We seek, among 9 crystals of space group R3m, a crystal with a mean nearest-neighbour distance of 2.82 Å to within 0.03 Å. Each candidate is calculated in turn with LDA, using CP2K. Each candidate's mean atomic mass is known beforehand, as the following table shows.

```
candidate  mean atomic mass (u)
GaBP2                      35.6
ScAlSb2O6                  41.1
SnPbSeC                   104.2
Al3GaAs3P                  50.8
MgCuPI                     61.4
Si7Ge                      33.7
Ga7AsN6                    46.2
Ge3SnTe4                  105.9
Cd4SnSeS4                  77.6
```

Earlier results for crystals of space group R3m show that those with a higher mean atomic mass mostly have a larger mean nearest-neighbour distance as well, and this guides the choice among the candidates.

1. The first candidate is Al3GaAs3P, whose mean nearest-neighbour distance comes out as 2.40 Å.
2. This is too low, so a crystal with a higher mean atomic mass comes next: Cd4SnSeS4, whose mean atomic mass is 77.6 u. It gives 2.72 Å.
3. To raise the result, a crystal with a higher mean atomic mass is chosen, namely SnPbSeC at 104.2 u, and it yields 2.39 Å.
4. That SnPbSeC moves the result away from the target runs against the rule of thumb and indicates that more than the mean atomic mass is involved. The search continues from here. As the last result is too low, we move to Ge3SnTe4, whose mean atomic mass is higher at 105.9 u, and obtain 2.84 Å.

With this value inside the tolerance, the crystal in question has been found.